The task is to find which of 11 crystals that contain palladium comes to a density of 8.72 g/cm³, allowing 0.20 g/cm³. The candidates are calculated with r2SCAN in GPAW, one at a time.

For every candidate, the mean atomic mass is already available, as shown below.

```
candidate,mean atomic mass (u)
LiMgPd2 (Heusler),61.02
AuPdSnBi (P3m1),157.77
BaCaPd4P4 (I4/mmm),72.70
Pd3Ru (Cu3Au type),105.08
PdPt3SiGe3 (I4mm),117.20
PdPtS2 (I4_122),91.41
CeGa6Pd (P4/mmm),83.11
PdSb (P6_3/mmc),114.09
HfAlPd2 (Heusler),104.58
MnPd2Sb (Heusler),97.38
Pd3Pt (Cu3Au type),128.59
```

Earlier results for crystals that contain palladium show that those with a higher mean atomic mass mostly also have a higher density. This was used to guide the choice of candidates. The search starts with CeGa6Pd, which gives 7.47 g/cm³. Since the result is below the target, a crystal with a higher mean atomic mass is chosen next. This is PdPtS2, whose mean atomic mass is 91.41 u, and it gives 8.10 g/cm³. The last two results give a straight line. The target lies at a mean atomic mass of about 99.58 u. Of the candidates left, MnPd2Sb is closest (97.38 u). It gives 9.62 g/cm³. Taking the results so far together with the rule that guided the search, the crystal we were looking for should have a mean atomic mass between 91.41 u and 97.38 u. None of the remaining candidates falls in that range, so the search ends here without a match. The closest result was that of PdPtS2, at 8.10 g/cm³.